**Finding the uniaxial strain along x that gives WSe2 (P6_3/mmc) a chosen minimum direct gap**

At which uniaxial strain along x does the minimum direct gap of WSe2 (P6_3/mmc) reach 1.60 eV, within 0.01 eV? Calculations with PBEsol in the unnamed code answer this. Calculations are available only at the following settings: 0, +0.6, +1.2, +1.8 and +2.4 %.

At 0 %, the first calculation gives 1.65 eV. Since the first run already sat at one end of the range of settings and its value was too high, the remaining candidates all lie on one side of it. Of these, +0.6 % comes next, and it gives 1.64 eV. A straight line through the last two runs reaches the target at about +3.00 %. The nearest available setting is +2.4 %, which gives 1.52 eV. A linear estimate from the last two runs puts the target at about +1.20 %. The nearest setting we can use is +1.2 %, and it gives 1.60 eV. The result lies within the tolerance, so no further runs are needed.